# Searching among films that contain aluminium for a given band gap

We search 14 films that contain aluminium for a band gap of 0.93 eV, allowing a deviation of 0.20 eV. The calculations, one candidate at a time, use PBE in GPAW.

From earlier calculations we know the mean nearest-neighbour distance of each candidate, and these values are collected in the table that follows.

```
candidate        crystal structure    film  mean nearest-neighbour distance (Å)
Ga3AlAs4(11-20)               P3m1   8.1 Å                               2.4615
Al5Mo(10-10)                P6_322   8.5 Å                               2.6789
Al2InAs2P(100)                Imm2   8.2 Å                               2.4487
AlAs(110)              zinc blende   6.1 Å                               2.4677
AlIn2As3(100)                I-4m2   8.5 Å                               2.5660
AlInS3(11-20)                  R3c  12.7 Å                               2.3766
RbAlF4(100)                 P4/mbm   5.2 Å                               1.9614
AlIn(101)                   P4/mmm  10.3 Å                               2.9212
Li9Al4(110)                    P-1   8.7 Å                               2.6875
Al2GaAs3(010)                 Imm2  12.2 Å                               2.4706
TaAlO4(110)                   C2/m  10.9 Å                               1.8603
TiAl4Cu(010)                  Amm2   3.9 Å                               2.5954
Al2CS(11-20)                  R-3m   9.6 Å                               2.1253
YAl3N4(010)                     Cm   6.6 Å                               1.8875
```

Among films that contain aluminium, earlier results show that the band gap is mostly smaller when the mean nearest-neighbour distance is larger, which gives us a sensible order in which to test the candidates.

We start with Al5Mo(10-10), whose band gap comes out as 0.00 eV.

Since we are below the target, the next candidate should have a smaller mean nearest-neighbour distance. We choose Al2GaAs3(010), whose mean nearest-neighbour distance is 2.4706 Å, and get 1.05 eV.

This matches the target of 0.93 eV, so the search stops after two runs.